This section searches 13 crystals of space group Ccce for a crystal with a lattice parameter c of 5.63 Å, to within 0.05 Å. Each candidate in turn is calculated in the unnamed plane-wave code with PBEsol. As a guide, the known mean atomic mass of each candidate is collected in the table that follows.

| candidate | mean atomic mass (u) |
|---|---|
| Al4Pt | 60.60 |
| In4Au | 131.25 |
| AuSi4 | 61.86 |
| AuBi4 | 206.58 |
| CuSn4 | 107.68 |
| In4Ni | 103.59 |
| AuPb4 | 205.15 |
| Al4Au | 60.98 |
| Sr3Ir2O7 | 63.27 |
| Al4Co | 33.37 |
| NiSn4 | 106.71 |
| Bi2SeO6 | 65.88 |
| AuGe4 | 97.50 |

Earlier results for crystals of space group Ccce show that those with a higher mean atomic mass mostly have a larger lattice parameter c. This trend guides the choice of candidates. A first calculation, for CuSn4, yields a lattice parameter c of 6.28 Å. With the last value too high, Al4Co is taken next, as its mean atomic mass (33.37 u) is lower. The calculation yields 5.46 Å. Fitting a straight line to the last two results gives about 48.78 u as the mean atomic mass for the target. With 60.60 u, Al4Pt is the nearest candidate left, and it comes out at 5.53 Å. According to a straight line through the two most recent results, the target corresponds to a mean atomic mass of about 99.50 u. Of the crystals not yet calculated, AuGe4, with 97.50 u, lies nearest, and it gives 5.89 Å. A straight line through the last two results puts the target at a mean atomic mass of about 70.85 u. Of the crystals left, Bi2SeO6 comes nearest, at 65.88 u, and gives 5.72 Å. The linear estimate from the last two results is a mean atomic mass of about 49.14 u. Closest to this among those left is Al4Au at 60.98 u, giving 5.61 Å. This crystal is the one sought, and the search ends after six runs.